Finding the pressure that gives Co4Si3Ge (R3) its desired lattice parameter a

The aim here is to find the pressure at which Co4Si3Ge (R3) attains a lattice parameter a of 6.296 Å, to within 0.005 Å. The answer comes from calculations with PBE, run in CP2K 2026.2. Calculations are available only at the following settings: 0, 3, 6 and 12 GPa.

The search begins at 0 GPa, where the result is 6.324 Å. It is well established that pressure usually shortens the lattice parameters. As the current result was too high, the setting 6 GPa was the sensible next choice, and it returned 6.267 Å.

The two latest results, joined by a straight line, suggest about 2.9 GPa. At 3 GPa, the closest available value, the calculation gives 6.294 Å. This meets the target within the tolerance, and three runs were needed in all.